Ag (fcc): the biaxial strain in the (110) plane required for a given Fermi velocity

The biaxial strain in the (110) plane at which the Fermi velocity of Ag (fcc) reaches 14.084 ×10⁵ m/s, within 0.007 ×10⁵ m/s, was determined by calculations with LDA in Elk. The calculations were done on structures that had previously been relaxed with r2SCAN. Calculations are restricted to the settings -1.5, -0.75, 0, +0.75 and +1.5 %, and no others can be run.

First, a run at 0 % was made, giving 14.017 ×10⁵ m/s.
Too low a value was obtained, and one run does not show which way to go. A second run at -0.75 % gave 14.050 ×10⁵ m/s.
A linear estimate from the last two runs puts the target at about -1.52 %, so the nearest setting available, -1.5 %, was used next. It gave 14.081 ×10⁵ m/s.
With this result the target of 14.084 ×10⁵ m/s is reached within the tolerance, and the search was ended after three runs.

For reference, the runs are collected in the table below, in order of execution.

<table>
<tr><th>strain (%)</th><th>mean Fermi velocity (×10⁵ m/s)</th></tr>
<tr><td>0</td><td>14.017</td></tr>
<tr><td>-0.75</td><td>14.050</td></tr>
<tr><td>-1.5</td><td>14.081</td></tr>
</table>